Here the task is to tune the biaxial strain in the (001) plane until the density of AlWO4 (C2/m) is 7.74 g/cm³, within 0.01 g/cm³. The runs are done with PBEsol in VASP. Keep in mind that runs exist for -1.2, 0, +1.2 and +2.4 % only.

Starting at 0 %, we obtain 7.65 g/cm³. So far the value is too low. Since stretching a crystal usually lowers its density, the next run uses −1.2 %, which gives 7.74 g/cm³. That meets the target of 7.74 g/cm³ within the tolerance, and the search ends.